Find the strain along [100] under uniaxial stress that brings the mean nearest-neighbour distance of In4B4Sb5As3 (Pmm2) to 2.3997 Å within 0.0007 Å. Calculations use r2SCAN in VASP. The runs are restricted to -1.5, -0.75, 0, +0.75 and +1.5 %, and no other settings are available.

A first calculation at 0 % yields 2.3942 Å. So far the result is too low, and stretching a crystal usually moves its atoms apart. This points to +0.75 %, where we obtain 2.3974 Å. A linear estimate from the last two runs puts the target near +1.29 %. We take the closest setting, +1.5 %, and obtain 2.4000 Å. That is close enough to the target, so we stop here.